Using PET-OMat-S in UPET, we calculate the longitudinal speed of sound of 10 crystals with the rock-salt structure one by one until we find a longitudinal speed of sound of 4.68 km/s within 0.20 km/s. From earlier calculations we have the following values of mean nearest-neighbour distance for the candidates.

| candidate | mean nearest-neighbour distance (Å) |
|---|---|
| ScBi | 3.0200 |
| ScN | 2.2591 |
| NiS | 2.3632 |
| InTe | 3.1463 |
| LaN | 2.6540 |
| VC | 2.0805 |
| YN | 2.4520 |
| SrO | 2.6017 |
| GeS | 2.7188 |
| SnP | 2.7988 |

What we know from crystals with the rock-salt structure is that a larger mean nearest-neighbour distance tends to come with a lower longitudinal speed of sound. The choice of candidates follows from this.

We start with InTe and obtain 3.35 km/s. As the value falls short of the target, the next candidate is chosen with a smaller mean nearest-neighbour distance. This is ScBi (3.0200 Å), which yields 3.46 km/s. The result is below target, so SnP, with a smaller mean nearest-neighbour distance of 2.7988 Å, is next. It gives 4.61 km/s. The search ends here, since this is the crystal we wanted.